## Matching a required band gap among crystals of space group I-4m2

The task is to find, among 10 crystals of space group I-4m2, one with a band gap of 1.598 eV within 0.060 eV. Candidates are calculated one by one with r2SCAN+rVV10 in the unnamed code.

From earlier calculations, the candidates have the following values of formation energy:

| candidate | formation energy (eV/atom) |
|---|---|
| Si5C | 0.23 |
| Y5Sc3In4N12 | −1.37 |
| AlGa2In2P5 | −0.47 |
| Si2Ge | 0.01 |
| MgZn4O5 | −1.90 |
| GeSb2Te2S2 | −0.02 |
| SrCu4PbO4 | −1.14 |
| MgZn4S5 | −1.15 |
| GeSn2 | 0.04 |
| Si2Pb3C | 0.87 |

For crystals of space group I-4m2, earlier results link a higher formation energy to a smaller band gap in most cases. The choice of the next candidate follows this trend.

1. For the first candidate, Si2Pb3C, the band gap comes out as 0.000 eV.
2. Too low, so the search moves to a lower formation energy. The choice is AlGa2In2P5, with −0.47 eV/atom, which gives 1.559 eV.

This crystal meets the target of 1.598 eV within the tolerance and is the one that was looked for.